Calculations with PET-MAD-S 1.6 in UPET were made, one candidate at a time, to find which of 14 crystals that contain tantalum had a longitudinal speed of sound of 5.2 km/s within 0.1 km/s. The table below lists the volume per atom of each candidate, taken from earlier calculations.

| candidate | structure | volume per atom (Å³) |
|---|---|---|
| Zr2TaC2N | I4/mmm | 12.2 |
| Ta3MoC4 | Pmmm | 10.9 |
| TiTa5C6 | C2/m | 10.9 |
| Ta6CN2 | P312 | 13.5 |
| Ta2Nb2CN3 | Cmmm | 10.9 |
| TaSbO5 | Pm | 13.7 |
| TaMo2CN2 | P-6m2 | 10.5 |
| Ta2NbN3 | P-6m2 | 10.8 |
| TaVS5 | P-1 | 19.0 |
| Hf2TaSi3C6 | P3m1 | 12.8 |
| Zr2Ta3C5 | I4/mmm | 11.9 |
| Ta3NbC4 | Cmmm | 11.1 |
| Ti2TaNbN4 | P2/m | 10.1 |
| TaW3 | Fm-3m | 16.4 |

Previous results for crystals that contain tantalum indicated that the longitudinal speed of sound mostly fell as the volume per atom rose, those with a larger volume per atom having a lower longitudinal speed of sound. The search followed this. Ta2Nb2CN3 came first and gave a longitudinal speed of sound of 6.3 km/s. The value was above the target. A larger volume per atom was needed, and TaSbO5, at 13.7 Å³, gave 6.5 km/s. With TaSbO5, the result moved away from the target despite its volume per atom. The rule of thumb did not hold here, and the search went on. Being too high, the result pointed to a larger volume per atom. TaVS5 (19.0 Å³) was calculated next and gave 5.1 km/s. This one fell within the tolerance and was taken as the result of the search for 5.2 km/s.